Which of 8 crystals of space group C2/m that contain sulfur has a minimum direct gap of 1.21 eV, within 0.05 eV? Calculations with PW91 in GPAW answer this, one candidate at a time. The crystal structures used here had been relaxed beforehand with PBE.

What is known in advance is the mean atomic mass of each candidate, set out below.

| candidate | mean atomic mass (u) |
|---|---|
| Sb4Te3S3 | 96.6 |
| Mg3Zn2Be3S8 | 30.4 |
| TiPt2SnS8 | 67.8 |
| CdPb5Se2S4 | 119.5 |
| Al2S3 | 30.0 |
| SnPb5Se2S4 | 120.1 |
| Pb2TeS | 143.5 |
| AlGaS3 | 38.6 |

Earlier results for crystals of space group C2/m that contain sulfur show that those with a higher mean atomic mass mostly have a smaller minimum direct gap. This guides the choice among the candidates.

The first candidate is Al2S3, whose minimum direct gap comes out as 1.70 eV. This is too high, so a crystal with a higher mean atomic mass comes next: TiPt2SnS8, whose mean atomic mass is 67.8 u. It gives 0.68 eV. Taking the last two results as lying on a straight line, one expects the target near a mean atomic mass of 48.2 u. We therefore calculate AlGaS3, whose mean atomic mass of 38.6 u is the closest left, and obtain 1.19 eV. The value lies within the tolerance, so this is the crystal the search was meant to find.